## Reaching a chosen lattice parameter c in InS (Pnnm) by adjusting the share of In replaced by Al

Using VASP at the PBEsol level, we search for the share of In replaced by Al that brings the lattice parameter c of InS (Pnnm) to 3.745 Å within 0.010 Å. We considered exclusively the values 0, 25, 50 and 75 %.

Starting from 75 %, the result is 3.681 Å. An initial calculation at the limit of the range gave a value below the target. Only settings in one direction are therefore left, and 50 % follows with 3.749 Å. This value is within the tolerance, and the search stops here after two runs.